The search covers 12 aluminium-doped crystals. The goal is a maximum gap near the Fermi level of 2.659 eV within 0.200 eV, calculated for each candidate in turn with PBE in GPAW.

The following table shows, for each candidate, the distance to the site's neighbours that earlier calculations report.

| candidate | crystal structure | defect | mean distance to neighbours (Å) |
|---|---|---|---|
| Zn2SeS | P6_3mc | Al-doped, cell of 32 atoms | 2.4076 |
| Zn5Te3Se2 | R3m | Al-doped, cell of 30 atoms | 2.6786 |
| ZnCdSeS | P3m1 | Al-doped, cell of 32 atoms | 2.4025 |
| SiGeO4 | P-42_1m | Al-doped, cell of 24 atoms | 1.8976 |
| Cd3SeS2 | P3m1 | Al-doped, cell of 36 atoms | 2.4438 |
| SiGe | Pm | Al-doped, cell of 32 atoms | 2.4635 |
| ZnS | P6_3mc | Al-doped, cell of 36 atoms | 2.3161 |
| Si7Ge3 | Imm2 | Al-doped, cell of 30 atoms | 2.4446 |
| Si7Ge5 | Cm | Al-doped, cell of 24 atoms | 2.4459 |
| Si3Ge | P3m1 | Al-doped, cell of 48 atoms | 2.4430 |
| BaGeF6 | R-3m | Al-doped, +1.6% biaxial strain in the (0001) plane, cell of 32 atoms | 1.8329 |
| HfZnF6 | Fm-3m | Al-doped, cell of 32 atoms | 1.8603 |

The choice follows a trend from earlier results for aluminium-doped crystals. Where the distance to the site's neighbours is larger, the maximum gap near the Fermi level is mostly smaller.

The search begins with Al-doped HfZnF6. The calculation yields a maximum gap near the Fermi level of 5.970 eV.

Too high, so you choose Al-doped ZnS, whose distance to the site's neighbours is larger at 2.3161 Å. The calculation gives 1.792 eV.

To raise the value, you take Al-doped SiGeO4, with a smaller distance to the site's neighbours (1.8976 Å), and obtain 2.607 eV.

That matches the target of 2.659 eV, and the search ends after three runs.